Search among 10 crystals that contain niobium for one with a minimum direct gap of 1.340 eV, with a tolerance of 0.080 eV. The minimum direct gap of each candidate is calculated in turn, with LDA in GPAW. The table below collects the formation energy of each candidate, known from previous calculations.

| candidate | structure | formation energy (eV/atom) |
|---|---|---|
| Sr2LaNbO6 | Amm2 | -3.180 |
| NbAlO4 | P2/c | -3.227 |
| ScNbO4 | P-4m2 | -3.400 |
| NbCu3S4 | P-43m | -0.698 |
| KNbO2 | P6_3/mmc | -2.532 |
| LuNbO4 | I4_1/amd | -3.391 |
| NbCu3Te4 | P-43m | -0.257 |
| K2TaNbO6 | R-3m | -2.987 |
| NbCu3Se4 | P-43m | -0.485 |
| TaNbH2O6 | R32 | -2.354 |

Guiding the choice: in earlier results for crystals that contain niobium, those with a higher formation energy mostly had a smaller minimum direct gap.

1. Sr2LaNbO6 is calculated first and gives 1.796 eV.
2. The result lies above the target, so the search moves to a higher formation energy. KNbO2, at -2.532 eV/atom, gives 1.527 eV.
3. The two most recent results, joined by a straight line, point to a formation energy of roughly -2.082 eV/atom. TaNbH2O6, with -2.354 eV/atom, is the nearest remaining candidate, and its calculation gave 2.515 eV.
4. So the rule of thumb fails for TaNbH2O6, whose result moved away from the target. Other factors besides formation energy are at work, and the search continues. With the value too high, NbCu3S4 comes next for its higher formation energy of -0.698 eV/atom, and it gives 2.104 eV.
5. With the value too high, NbCu3Te4 comes next for its higher formation energy of -0.257 eV/atom, and it gives 1.380 eV.

This is the crystal we were looking for, so the search stops here.